**Control of the lattice parameter c of Nb (bcc) by share of Nb replaced by Ta**

The question was at which share of Nb replaced by Ta the lattice parameter c of Nb (bcc) comes to 2.8455 Å, within 0.0006 Å. We answered it with PBEsol calculations in VASP. The accessible settings are restricted to 0, 16.7, 50, 83.3 and 100 %.

The starting point was 83.3 %, which gave 2.8438 Å.
The result fell short of the target. A second run at 16.7 % was needed to see which way to move, and it gave 2.8277 Å.
The last run moved away from the target, so we went to the opposite side, at 100 %. This gave 2.8453 Å.
This meets the tolerance. In total, the search required three runs.